## ZrHf3O8 (I-42m): adjusting biaxial strain in the (001) plane to reach a prescribed minimum direct gap

The question addressed is which biaxial strain in the (001) plane brings the minimum direct gap of ZrHf3O8 (I-42m) to 4.37 eV, within 0.02 eV. Answers are obtained from PBE calculations carried out in VASP. Within this study, a crystal can be evaluated at -1, 0, +1 and +2 % only.

The search begins at 0 %, where the result is 4.52 eV. The value is too high. Since one run alone does not indicate the direction, a further calculation is performed at +1 %. It yields 4.36 eV. This is within the tolerance around the target, and no further runs are needed. The search required two runs in total.